Finding the thickness of a film with (001) faces that gives AlN (rock salt) a chosen minimum direct gap

For AlN (rock salt), the thickness of a film with (001) faces is to be found at which the minimum direct gap comes to 3.62 eV ± 0.02 eV. Each setting is calculated with PBE in CP2K. The possible settings for a run are limited to 4, 6.1, 8.1 and 10.1 Å, so the answer has to be found among these values.

Starting at 8.1 Å, the result is 3.56 eV. The value lies below the target, and a single point does not tell the direction, so we try 6.1 Å next and obtain 3.43 eV.

This went the wrong way. A run on the opposite side, at 10.1 Å, gives 3.61 eV. The result lies close enough to the target of 3.62 eV, and the search stops after three runs.

For reference, every run from the steps above is collected here in the order it was made.

| thickness (Å) | minimum direct gap (eV) |
|---|---|
| 8.1 | 3.56 |
| 6.1 | 3.43 |
| 10.1 | 3.61 |